### Strain along [100] under uniaxial stress as a control on the transverse strain of CuAg5Sn2 (Pm)

Using PBE in VASP, we searched for the strain along [100] under uniaxial stress giving a transverse strain of -0.972 % for CuAg5Sn2 (Pm), to within 0.100 %. The search was limited to the settings for which runs were possible, namely -3, -1.5, +1.5 and +3 %.

A first run at +1.5 % gave -0.524 %.

So far the value had been too high. As a crystal that is stretched in one direction usually shrinks across it, the search continued at +3 %, where the result was -1.041 %. This was within the tolerance, and the search ended after two runs.